A search of crystals of space group Cmmm for a specified transverse speed of sound

This section identifies a crystal among 11 crystals of space group Cmmm whose transverse speed of sound equals 4.2 km/s within 0.1 km/s. Each candidate is calculated in turn with MACE-MPA-0 in MACE 0.3.16. All candidates come with a known mean atomic mass, given in the following table.

| candidate | mean atomic mass (u) |
|---|---|
| NbGeO4 | 38 |
| Hf3NbO8 | 63 |
| GaFe5 | 58 |
| InAsO4 | 42 |
| TiWSi4 | 57 |
| FeCo5Pt6 | 127 |
| TiNb | 70 |
| NbCrO4 | 35 |
| ZrHfCo4Si4 | 62 |
| TiNbAl2 | 49 |
| ScSbO4 | 38 |

The choice of candidates follows a trend seen in earlier results for crystals of space group Cmmm. In these, a higher mean atomic mass usually comes with a lower transverse speed of sound.

We start with FeCo5Pt6 and obtain a transverse speed of sound of 2.6 km/s. A lower mean atomic mass should raise the result, so we calculate Hf3NbO8, with 63 u, and find 3.3 km/s. Since the result is too low, the next candidate has a lower mean atomic mass. NbCrO4 (35 u) gives 4.2 km/s. This makes it the crystal sought, and the search stops here.